## Finding the strain along [001] under uniaxial stress that gives ScInN2 (P4/mmm) a chosen mean nearest-neighbour distance

For ScInN2 (P4/mmm), we searched for the strain along [001] under uniaxial stress at which the mean nearest-neighbour distance equals 2.2785 Å to within 0.0009 Å, using r2SCAN as implemented in the unnamed code. Only the settings 0, +1, +2 and +3 % are accessible in these calculations.

The first run, at +2 %, gives 2.2729 Å. Because the value is too low and one run gives no direction, we made a second run at 0 %. This yields 2.2849 Å. A straight line through the last two runs reaches the target at about +1.1 %. The nearest available setting is +1 %, which gives 2.2787 Å. With this, the target of 2.2785 Å is met within the tolerance, and the search is finished after three runs.